# Crystal selection by mean nearest-neighbour distance among crystals of space group P4/mmm that contain molybdenum

Among 13 crystals of space group P4/mmm that contain molybdenum, a crystal with a mean nearest-neighbour distance of 2.49 Å (tolerance 0.03 Å) is sought. Each candidate is calculated separately with PBEsol in GPAW.

The following table gives the mean atomic mass of every candidate, which is available in advance.

```
candidate	mean atomic mass (u)
TaCo6Mo	78.81
WMoSi4	65.36
TiTaMo2	105.18
NiPtMo6	103.68
PdRuMo2	99.85
WMoGe4	95.05
CrMoN2	43.99
Sr2ZrMoO6	45.84
TaMo3	117.20
Sr4Fe3MoO12	40.30
TiMoC2	41.96
TaNbMo6	106.19
CoRu2Mo	89.26
```

For crystals of space group P4/mmm that contain molybdenum, earlier results indicate that mean atomic mass and mean nearest-neighbour distance mostly rise together: a higher mean atomic mass goes with a larger mean nearest-neighbour distance. This relation is used to select candidates.

1. Starting with CrMoN2, the calculation yields a mean nearest-neighbour distance of 2.09 Å.
2. Since the value falls short of the target, the search moves to a higher mean atomic mass. CoRu2Mo, at 89.26 u, gives 2.63 Å.
3. A straight line through the last two results puts the target at a mean atomic mass of about 77.52 u. Of the remaining candidates, TaCo6Mo (78.81 u) comes nearest. It gives 2.50 Å.

This crystal is the one sought, and the search ends.